Finding the biaxial strain in the (11-20) plane that gives Zn2SiSnO6 (R3) a chosen maximum zone-centre phonon frequency without LO shift

The question here is which biaxial strain in the (11-20) plane sets the maximum zone-centre phonon frequency without LO shift of Zn2SiSnO6 (R3) to 732 cm⁻¹, within 2 cm⁻¹, and we answer it with r2SCAN calculations in the unnamed plane-wave code. Calculations are possible at 0, +1.2, +2.4 and +3.6 % and at no intermediate or further settings.

At +2.4 %, the first run yields 743 cm⁻¹. The result exceeds the target, but one run alone does not indicate the direction. A second run at 0 % gives 773 cm⁻¹. Drawing a straight line through the last two results, we expect the target at about +3.3 %. The nearest setting, +3.6 %, yields 731 cm⁻¹. With this value inside the tolerance, no further run is needed.